In this section I try to find which of 12 crystals of space group R3m that contain carbon has a density of 7.27 g/cm³ to within 0.10 g/cm³, calculating the density of one candidate after another with vdW-DF-cx in SIESTA.

The mean atomic mass of every candidate is already known and is listed in the table below.

```
candidate,mean atomic mass (u)
Si3SnPbC3,55.77
Si3GeSnC3,38.95
TaSi3SnC3,52.49
TaSiC2,58.26
SiSn3C,79.25
HfSiC2,57.65
Al4SnC2,35.81
ZrSiC2,35.83
In4SnC2,86.00
SiC,20.05
SnB4C2,26.57
HfSi3SnC3,52.19
```

Previous results for crystals of space group R3m that contain carbon reveal a tendency for a higher mean atomic mass to accompany a higher density, and the candidates were chosen with this in mind.

I started with HfSi3SnC3, and its density comes out as 6.23 g/cm³. Because the last result is too low, TaSiC2 was taken next, as its mean atomic mass of 58.26 u is higher, and the calculation gives 7.81 g/cm³. Drawing a straight line through the last two results, the target would be reached at a mean atomic mass of about 56.19 u, so the nearest remaining candidate, Si3SnPbC3 (55.77 u), was calculated next and gives 6.05 g/cm³. As this is too low, a crystal with a higher mean atomic mass was needed, so HfSiC2 (mean atomic mass of 57.65 u) came next and gave 7.23 g/cm³. This value is sufficiently close to the target, so this crystal is the one the search was aiming for.